Which biaxial strain in the (001) plane gives NaLiO (P4/nmm) a minimum direct gap of 5.970 eV, within 0.010 eV? To find out, we calculate the minimum direct gap with G0W0@LDA in ABINIT 10.8.3 at several settings. We did not relax the structures with the same method: that step had already been done with PBEsol. The choice is restricted to -2.4, -1.6, -0.8 and 0 %, since these are the only settings at which a run can be made.

At -1.6 %, the starting point, the result is 6.103 eV. The value is too high, but from one run we cannot tell the direction. So we try -0.8 %, which gives 6.035 eV. By a straight-line estimate from the two latest runs, we need about -0.04 %. The closest setting is 0 %, which gives 5.964 eV. The search is finished, since this value is close enough to 5.970 eV. It took three runs.